We determine the biaxial strain in the (001) plane at which LaSb2 (Cmce) attains a density of 6.76 g/cm³ to within 0.02 g/cm³, using PET-OMat-S in UPET 0.3.1. Only the settings -2.4, -1.2, 0, +1.2 and +2.4 % are admissible for the calculations.

Starting from 0 %, the calculation gives 6.85 g/cm³. +1.2 % is chosen next because the value is too high and stretching a crystal usually lowers its density. This run gives 6.76 g/cm³. The result is close enough to the target of 6.76 g/cm³, so no further runs are needed.